We have 9 crystals that contain magnesium and want the one whose minimum direct gap is 2.14 eV, give or take 0.04 eV. Using vdW-DF-cx in SIESTA, we compute the minimum direct gap candidate by candidate.

The mean atomic mass is already known for every candidate, as listed below.

| candidate | structure | mean atomic mass (u) |
|---|---|---|
| MgBe3Te2S2 | R3m | 46 |
| Mg3Zn2O5 | R-3m | 28 |
| MgSnS2 | P4mm | 52 |
| MgSn3O4 | P4mm | 56 |
| MgSiAs2 | Pna2_1 | 51 |
| Mg5Zn2S7 | Immm | 34 |
| MgZn3Te4 | P3m1 | 91 |
| MgSnO2 | P2_1/m | 44 |
| MgZn4Se2S3 | R3m | 54 |

The choice is guided by earlier results for crystals that contain magnesium, in which those with a higher mean atomic mass mostly have a smaller minimum direct gap.

Our first calculation, for MgSnS2, gives 1.01 eV. That is too low, so next we take a crystal with a lower mean atomic mass: Mg3Zn2O5, whose mean atomic mass is 28 u. It gives 2.85 eV. The last two results, joined by a straight line, suggest a mean atomic mass of about 37 u. Nearest among the rest is Mg5Zn2S7 with 34 u, and it comes out at 1.36 eV. Let's close this search. Our rule and the runs so far tell us the right crystal should sit between 28 u and 34 u in mean atomic mass. There is no remaining candidate in that interval. Of everything we computed, Mg3Zn2O5 came closest, with 2.85 eV.